The mean nearest-neighbour distance of LaSb (rock salt) depends on the share of Sb replaced by As. The aim is a value of 3.19 Å, within 0.01 Å. The runs use PBEsol in VASP. Calculations are available only at 0, 25, 50, 75 and 100 %.

A first calculation at 100 % yields 3.05 Å.

The first run used an extreme setting. Its value was too low. Only settings on one side remain. The next run uses 50 %. It gives 3.14 Å.

A linear estimate from the last two runs puts the target near 22 %. The closest setting that can be used is 25 %. The run there gives 3.19 Å.

This value is close enough to the target. The search is complete.

The table below lists all runs described above, in the order in which they were made.

| share replaced (%) | mean nearest-neighbour distance (Å) |
|---|---|
| 100 | 3.05 |
| 50 | 3.14 |
| 25 | 3.19 |